Target: a formation energy of −2.938 eV/atom, within 0.100 eV/atom. Candidates: 10 crystals of space group Cmcm. Each is calculated in turn with MACE-MPA-0 in MACE.

Known mean nearest-neighbour distance, taken from earlier calculations, per candidate:

| candidate | mean nearest-neighbour distance (Å) |
|---|---|
| LaBiTe3 | 3.06 |
| CaTi2O4 | 2.07 |
| La3TaO7 | 2.17 |
| Ti3Sn | 2.90 |
| CaPtO3 | 2.11 |
| Ti2Nb | 2.76 |
| Al3SbAs2 | 2.64 |
| SiO2 | 1.62 |
| Y3ReO8 | 2.05 |
| YRe2GeC | 2.22 |

For crystals of space group Cmcm, mean nearest-neighbour distance and formation energy mostly rise together: a larger mean nearest-neighbour distance, a higher formation energy. This guides which candidate comes next.

1. First candidate: CaPtO3, with −1.730 eV/atom.
2. Above the target. A smaller mean nearest-neighbour distance is needed, so SiO2 comes next, with 1.62 Å. Its result is −2.972 eV/atom.

This is the one that was looked for, with the target of −2.938 eV/atom met.